The target is a mean nearest-neighbour distance of 2.930 Å, within 0.030 Å. The candidates are 9 crystals of space group P6/mmm. Each is calculated in turn with MACE-MPA-0 in MACE.

The mean atomic mass is known for all candidates. The table gives it.

| candidate | mean atomic mass (u) |
|---|---|
| TaMo2B6 | 48.6 |
| YZn5 | 69.3 |
| TbYAl4 | 59.3 |
| BaAu5 | 187.0 |
| YPt5 | 177.4 |
| Sc2O3 | 27.6 |
| Y2O3 | 45.2 |
| ScP2 | 35.6 |
| Cs2Cd3SeN2 | 88.8 |

The choice rests on earlier results for crystals of space group P6/mmm. There, a higher mean atomic mass mostly comes with a larger mean nearest-neighbour distance.

The first calculation is for ScP2. It yields 2.537 Å. This is too low. So a crystal with a higher mean atomic mass comes next. That is Cs2Cd3SeN2, with a mean atomic mass of 88.8 u. It gives 2.617 Å. The value falls short of the target. We pick a higher mean atomic mass. YPt5 has 177.4 u and yields 2.757 Å. Too low. The next candidate needs a higher mean atomic mass. We take BaAu5, at 187.0 u. The result is 2.935 Å. This matches the target of 2.930 Å. The crystal sought is found after four runs.